At which thickness of a hydrogen-capped film with (110) faces does C (diamond) reach a minimum direct gap of 3.196 eV, within 0.040 eV? I worked this out with r2SCAN calculations in GPAW 26.7.0. Runs are possible at 3.8, 8.8, 13.8 and 18.9 Å and at no setting in between.

Starting at 13.8 Å, the calculation gave 2.379 eV. It came out too low. To find out which way to go, I ran 3.8 Å as well and got 3.176 eV. Since that falls inside the tolerance, no further runs were needed. In total it took two runs.